**Search for a wanted electron affinity among films with (111) faces**

Among 10 films with (111) faces, the task is to find one with an electron affinity of 0.91 eV, within 0.10 eV. The electron affinity is calculated with r2SCAN in VASP, one candidate at a time. The structures used here come from an earlier relaxation with PBEsol. Previous calculations provide the band gap for all candidates, summarised here.

| candidate | crystal structure | film | band gap (eV) |
|---|---|---|---|
| CaBrCl(111) | – | 8 Å, Br at the surface | 5.514 |
| Ca2OsH6(111) | Fm-3m | 4.1 Å | 3.036 |
| Si3Br(111) | – | 9 Å, H-capped, Br at the surface | 1.100 |
| Cs2TeI6(111) | Fm-3m | 20.1 Å | 1.571 |
| Ag8SeO3(111) | – | 11 Å, Se at the surface | 0.880 |
| CaF2(111) | fluorite | 15.7 Å | 7.664 |
| SrF2(111) | fluorite | 16.6 Å | 7.319 |
| CaICl(111) | – | 8 Å, I at the surface | 4.766 |
| Cu2O(111) | Pn-3m | 9.8 Å | 0.744 |
| Mg2Si(111) | antifluorite | 18.3 Å | 0.645 |

In earlier results for films with (111) faces, the band gap and the electron affinity mostly move in opposite directions, so that a larger band gap tends to mean a smaller electron affinity. The candidates are picked with this in mind. The search begins with Ag8SeO3(111). Its electron affinity is 4.37 eV. That is too high. A candidate with a larger band gap is needed, so SrF2(111) (7.319 eV) comes next and gives 0.83 eV. This crystal meets the requirement, and the search ends here.